## Search over pressure for a target mean nearest-neighbour distance in Ga3InTeSe3 (P3m1)

Using MACE-MPA-0+D3(BJ) in MACE, the pressure is varied until the mean nearest-neighbour distance of Ga3InTeSe3 (P3m1) lies within 0.01 Å of 2.50 Å. Runs are possible at 0, 1.5, 3 and 6 GPa only, so the answer has to be one of these settings.

A first run is made at 0 GPa and gives 2.54 Å. With the value too high, the choice of the next setting follows from the fact that pressure usually brings the atoms closer together. It is 3 GPa, with a result of 2.50 Å. This is within the tolerance, and the search ends after two runs.